**Finding the biaxial strain in the (001) plane that gives Si4Ge3Sn (Pm) a chosen strain normal to the plane**

The question here is at which biaxial strain in the (001) plane the strain normal to the plane of Si4Ge3Sn (Pm) reaches -0.9 %, to within 0.1 %. We answer it with PET-OMat-S calculations in UPET 0.3.1. Runs were not possible at arbitrary settings. We could use -2, -1, +1 and +2 % and no others.

Our first calculation is at -2 %. The result is 1.1 %. The result so far is too high. Since a crystal that is stretched in a plane usually gets thinner across it, the next setting should lie on the side that corrects this, so we ran +1 %, which gave -0.5 %. From a linear estimate based on the last two runs, about +1.8 % should reach the target. The closest setting available is +2 %, giving -0.9 %. The value is within the tolerance, which completes the search after three runs.